### Finding a crystal with a chosen density among crystals of space group I-42m

Which of 10 crystals of space group I-42m has a density of 5.452 g/cm³, within 0.080 g/cm³? To answer this, candidates are calculated one after another with HSE06 in VASP. The candidates and their known mean atomic masses are listed in the table.

```
candidate   mean atomic mass (u)
AlCd2AuTe4                119.90
AlGaAg2S4                  55.09
CdCu2I4                   106.73
Li3VO4                     16.97
GaInCu2S4                  54.98
GaAgHg2S4                  88.38
ZnCu2GeSe4                 72.62
InCd2CuSe4                 89.88
AlGaTl2Se4                102.67
Ga2CdSnAs4                 83.78
```

For crystals of space group I-42m, earlier results show that a higher mean atomic mass mostly goes with a higher density, and the choice of candidates followed this trend. The first calculation, for Li3VO4, gives 2.671 g/cm³. Too low, so a crystal with a higher mean atomic mass is tried: InCd2CuSe4, at 89.88 u, which gives 5.547 g/cm³. The last two results give a linear estimate of about 87.47 u for the mean atomic mass. Among the candidates left, GaAgHg2S4 is closest with 88.38 u, and its result is 6.152 g/cm³. Against the rule of thumb, GaAgHg2S4 gives a result further from the target. The mean atomic mass alone therefore does not decide the outcome, and the search goes on. Since the value is too high, the next candidate is ZnCu2GeSe4, with a lower mean atomic mass of 72.62 u. Its result is 5.460 g/cm³. This is within the tolerance, and the search ended after four runs with this crystal.